The elastic constant C13 is to be 91.9 GPa, within 3.0 GPa, for one of 14 crystals of space group P4/nmm. Candidates are calculated singly with PET-OMAD-S, using UPET. Earlier calculations give the mean nearest-neighbour distance of each candidate, listed below.

\begin{tabular}{lr}
\hline
candidate & mean nearest-neighbour distance (Å) \\
\hline
BaGa2 & 2.9313 \\
NaBe2Ge2 & 2.4527 \\
KMgBi & 3.2037 \\
CaZn2Ge2 & 2.6190 \\
AlWN & 2.3155 \\
BaIn2 & 3.2333 \\
CsKS & 3.1977 \\
SrMgSi & 2.9431 \\
BaAl2 & 2.9651 \\
LiZn2Al2 & 2.5810 \\
LiBe2CdGe & 2.5073 \\
Cu2Sb & 2.5658 \\
RuWN & 2.2779 \\
HfPdGe & 2.6084 \\
\hline
\end{tabular}

Earlier results suggest that, for crystals of space group P4/nmm, a larger mean nearest-neighbour distance usually comes with a lower elastic constant C13, so we choose accordingly. The calculation for RuWN, taken first, gives 189.8 GPa. The result is too high, so a crystal with a larger mean nearest-neighbour distance comes next: SrMgSi, with a mean nearest-neighbour distance of 2.9431 Å. It gives 25.3 GPa. A linear estimate from the last two results gives a mean nearest-neighbour distance of roughly 2.6738 Å. The closest remaining candidate is CaZn2Ge2, at 2.6190 Å, which gives 42.6 GPa. Too low. We therefore take AlWN, whose mean nearest-neighbour distance is smaller (2.3155 Å), and obtain 90.4 GPa. The result agrees with the target of 91.9 GPa within the tolerance, so this is the crystal sought.